The number of layers required for MoTe2 (P6_3/mmc) to have a minimum direct gap of 1.58 eV, within a tolerance of 0.01 eV, is found through a series of HSE06@PBE calculations in GPAW 26.7.0. The crystal structures were relaxed beforehand with rev-vdW-DF2. Runs can be carried out at 1, 2, 3 and 4 layers, and at no other setting.

A first calculation at 4 layers yields 1.55 eV.

The value from the first run, made at the end of the available range, is too low. The search accordingly moves to the settings that remain on one side, beginning with 3 layers, which gives 1.57 eV.

The target of 1.58 eV is thereby met within the tolerance, and the search ends after two runs.